Which of 12 crystals of space group I-4m2 has a band gap of 3.9 eV, within 0.2 eV? The band gap is calculated for one candidate at a time with r2SCAN in VASP. The crystal structures used here were relaxed beforehand with PBE. The mean atomic mass of each candidate is already known and is listed below.

| candidate | mean atomic mass (u) |
|---|---|
| LiHfFeO4 | 43.6 |
| AlNiAu | 94.2 |
| VAlO4 | 23.7 |
| MgZn4O5 | 36.6 |
| GeO2 | 34.9 |
| NbWO4 | 56.8 |
| YTaSi2O8 | 37.8 |
| ScTaSi2O8 | 34.2 |
| Mg5Se3S2 | 42.3 |
| InSi | 71.5 |
| ZrTiCoSi2 | 50.8 |
| Al2InAs2N | 55.4 |

The choice of candidates is guided by earlier results for crystals of space group I-4m2: there, a higher mean atomic mass mostly comes with a smaller band gap.

Starting with LiHfFeO4, the calculated band gap is 2.3 eV. Since the value is too low, a candidate with a lower mean atomic mass is chosen next. This is ScTaSi2O8, whose mean atomic mass is 34.2 u, and its result is 4.0 eV. The search is complete after two runs, because this crystal matches the target within the tolerance.